For ZrHf2TiSi4 (Pm), we want to find the biaxial strain in the (100) plane at which the density comes to 7.612 g/cm³, within 0.020 g/cm³. We answer this with calculations using PBEsol in VASP 6.6.1. The settings available to us are limited to -1.5, -0.75, 0, +0.75 and +1.5 %, so the search has to stay within these values.

To start, we run the calculation at +1.5 %. It gives 7.561 g/cm³.

Let us use what we know from physics. The current value is too low, and stretching a crystal usually lowers its density. That points us toward +0.75 %, and the calculation gives 7.644 g/cm³.

The search stops here with no match. A straight line between the results for +0.75 % and +1.5 % reaches 7.612 g/cm³ at about +1.04 %, but those two neighbouring settings are the nearest we can use, and neither result is within the tolerance. The closer one is +0.75 %, at 7.644 g/cm³.